The goal is a minimum direct gap of 5.26 eV, within 0.20 eV, and the candidates are 12 crystals of four elements. Calculations with HSE03 in VASP are done for one candidate at a time. The calculations were performed on crystal structures previously relaxed with PBEsol.

The following table gives the mean atomic mass of every candidate. These values are known beforehand.

| candidate | mean atomic mass (u) |
|---|---|
| BaTiAl2O6 (P2_1/m) | 33.5 |
| ScAlGa2O6 (R-3) | 30.7 |
| Zr2SiGeO8 (Pmmm) | 34.3 |
| La2Si3N4O3 (P-42_1m) | 38.8 |
| Ba2ZrTiO6 (P4/mmm) | 51.0 |
| YSc4GaN6 (P4mm) | 35.2 |
| MgSnPbSe3 (P3m1) | 97.9 |
| Al2Ga5SbAs6 (R3m) | 69.6 |
| Ca2ScTaO6 (P4/mmm) | 40.2 |
| TiSn2Pb3O9 (Pm) | 70.1 |
| ZrHfGe2O8 (C222) | 45.2 |
| AlGaInSb3 (P3m1) | 96.1 |

Since earlier results for crystals of four elements mostly pair a higher mean atomic mass with a smaller minimum direct gap, the mean atomic mass of each candidate serves as a guide to its minimum direct gap.

The search begins with Zr2SiGeO8. Its minimum direct gap is 2.84 eV. Since the value is too low, the next choice is ScAlGa2O6, with a lower mean atomic mass of 30.7 u. The result is 5.33 eV. This crystal meets the requirement, and the search ends here.